Using VASP 6.6.1 with rSCAN, I determine at which strain along [11-20] under uniaxial stress the mean nearest-neighbour distance of ScAlN2 (R-3m) is 2.0877 Å, to within 0.0020 Å. The set of settings I can compute is fixed to 0, +1, +2 and +3 %, and no other setting can be checked.

I begin with a run at +1 % and obtain 2.0994 Å. The value is too high, but I do not yet know the direction. At +3 %, I obtain 2.0750 Å. From a straight line through the last two results, I expect the target near +2.0 %. At +2 %, the nearest setting I can use, the result is 2.0870 Å. This is close enough to 2.0877 Å, so no further run is needed.